A crystal with a band gap of 4.7 eV within 0.1 eV is sought among 10 crystals of space group P6_3/mmc. The calculations, performed one candidate at a time, employ mBJ in VASP 6.6.1. All calculations were performed on structures previously relaxed at the PBEsol level. The following table gives the known mean atomic mass for all candidates.

```
candidate,mean atomic mass (u)
MgO,20
KLiSe2,51
ScN,29
KLiO2,20
InCuO2,53
AlAgO2,42
GaCuO2,41
Li3Bi,57
GaInO3,47
KLiS2,28
```

Among crystals of space group P6_3/mmc, previous calculations indicate that a higher mean atomic mass generally accompanies a smaller band gap, and the selection is made accordingly.

1. The first candidate is Li3Bi, with a calculated band gap of 1.1 eV.
2. The result being too low, the search proceeds to KLiS2, whose mean atomic mass of 28 u is lower. It returns 2.9 eV.
3. This result is too low, so a crystal with a lower mean atomic mass is chosen next: MgO, with a mean atomic mass of 20 u. It gives 4.7 eV.

This identifies the crystal sought, and no further candidates need to be examined.